The question is at which share of Sn replaced by Ge the band gap of SrCaSn (Pnma) reaches 0.60 eV, within 0.01 eV. We answer it with HSE06 calculations in VASP. Structure relaxation was done first, with PBEsol, and the values here build on those structures. The available runs are at 0, 25, 50, 75 and 100 % only.

Run one, at 75 %: 0.77 eV. That is too high. One run does not tell us which way to go, so we try 25 % next and get 0.65 eV. The linear estimate from the last two runs is about 4 %. The nearest setting we can use is 0 %: 0.59 eV. The result matches 0.60 eV within the tolerance, which ends the search after three runs.

All the runs so far appear below, from first to last.

| share replaced (%) | band gap (eV) |
|---|---|
| 75 | 0.77 |
| 25 | 0.65 |
| 0 | 0.59 |